Target: a film height of 3.101 Å for Ti4Te3SeS4 (single layer), with a tolerance of 0.009 Å. We vary the biaxial strain in its plane and calculate each case with LDA in VASP. The settings we can actually compute are 0, +1.2, +2.4 and +4.8 %, and no others.

The first calculation is at 0 %, and it gives 3.201 Å.
The first run used an end of the available range and gave a value above the target. Only settings on one side remain, so +2.4 % is run next. It gives 3.101 Å.
That is inside the tolerance. No further runs are needed.